Which of these 14 crystals of space group I-42d reaches a band gap of 1.052 eV (within 0.100 eV)? We check one candidate after another with PBE calculations in FLEUR. Known mean atomic mass of the candidates:

```
candidate  mean atomic mass (u)
CuBiS2                    84.16
MgCdTe2                   97.98
AlCuS2                    38.66
SiPbC2                    64.83
LiBS2                     20.47
ZnSiP2                    38.85
HfSe2                    112.14
MgSiP2                    28.58
SiO2                      20.03
GaAgTe2                  108.20
BeSiN2                    16.28
MgZnO2                    30.42
AgBS2                     45.70
AlAgSe2                   73.20
```

Among crystals of space group I-42d, a higher mean atomic mass has mostly gone together with a smaller band gap in earlier results, which helps guide the choice here. First up is AgBS2, with a band gap of 2.047 eV. That is too high. The next candidate, AlAgSe2, has a higher mean atomic mass (73.20 u) and gives 1.102 eV. This is close enough to the target of 1.052 eV, so the search ends with this crystal after two runs.